Our goal is a transverse speed of sound of 3.631 km/s, within 0.080 km/s, and the candidates are 12 crystals of two elements. Each is calculated separately with optB86b-vdW using VASP 6.6.1.

For each candidate, the mean atomic mass is known in advance, as shown in the following table.

| candidate | mean atomic mass (u) |
|---|---|
| HfN (rock salt) | 96 |
| TaGe (rock salt) | 127 |
| SnSb (rock salt) | 120 |
| InN (zinc blende) | 64 |
| AlSb (zinc blende) | 74 |
| NiCu2 (fluorite) | 62 |
| AlAs (zinc blende) | 51 |
| ScAl3 (Cu3Au type) | 31 |
| MnCo (CsCl type) | 57 |
| MgO (wurtzite) | 20 |
| ZrGe (rock salt) | 82 |
| GaSb (zinc blende) | 96 |

For crystals of two elements, earlier results suggest that the mean atomic mass and the transverse speed of sound tend to move in opposite directions: a higher mean atomic mass mostly comes with a lower transverse speed of sound. This guides the choice of candidates.

We start with NiCu2, for which the calculation gives 0.999 km/s.

Being below the target, the result points toward a lower mean atomic mass, so we calculate MgO (20 u) and find 3.979 km/s.

Drawing a straight line through the two latest results, we expect the target near a mean atomic mass of 25 u. The closest remaining candidate is ScAl3 (31 u), which yields 4.782 km/s.

The calculation for ScAl3 goes against the rule of thumb, since the result moved away from the target. Other factors besides the mean atomic mass matter, but we continue the search. Since the value lies above the target, we turn to a crystal with a higher mean atomic mass, namely MnCo with 57 u, and obtain 3.592 km/s.

With that, the search is over, since this crystal matches the target within the tolerance after four runs.